The 12 films that contain indium considered here are calculated one at a time with HSE06+D3(BJ) in VASP, until one gives an electron affinity of 4.471 eV within 0.040 eV. The crystal structures had previously been relaxed with r2SCAN. Values of the band gap from earlier calculations are given for each candidate in the table below.

```
candidate,crystal structure,film,band gap (eV)
In3P2N(11-20),P3m1,5.9 Å,1.35
Ga2InSbAs2(11-20),P3m1,6.4 Å,0.89
Al2InSb2As(010),Cm,4.4 Å,2.14
In3Sb2As(100),I-4m2,4.5 Å,1.53
In3AsPN(010),Cm,8.1 Å,1.57
InAs(10-10),wurtzite,3.7 Å,2.09
In2SbP(11-20),P3m1,6.7 Å,1.30
GaIn2SbAs2(010),Imm2,12.9 Å,1.15
AlIn2SbAs2(100),Imm2,6.5 Å,0.90
Al2GaIn2P5(11-20),R3m,4.0 Å,2.79
GaIn2Sb2As(010),Imm2,19.9 Å,0.51
Ga3In2As4P(11-20),R3m,6.1 Å,1.00
```

Among films that contain indium, a larger band gap has mostly gone with a smaller electron affinity in earlier results, and the choice is guided by this.

The search begins with In3P2N(11-20), which gives 4.237 eV. With the result below the target, Ga3In2As4P(11-20) follows, having a band gap of 1.00 eV, which is smaller. Its result is 4.447 eV. With 4.447 eV, Ga3In2As4P(11-20) satisfies the target of 4.471 eV, after two runs.